# Finding the share of Pb replaced by Si that gives ZnPbCl6 (single layer) its wanted lattice parameter a

The task: find the share of Pb replaced by Si that gives ZnPbCl6 (single layer) a lattice parameter a of 6.235 Å, within 0.020 Å. We use PBEsol in VASP 6.6.1. The available runs use 0, 33.3, 66.7 and 100 %, and nothing lies in between.

We start at 100 % and obtain 5.979 Å.

The search starts at the end of the available range, but the value there is too low. As a result, every remaining candidate lies on one side, and 66.7 % comes next. It yields 6.102 Å.

The last two runs, joined by a straight line, point to about 31 %. At 33.3 %, the nearest available setting, we find 6.221 Å.

The result falls within the tolerance, which completes the search.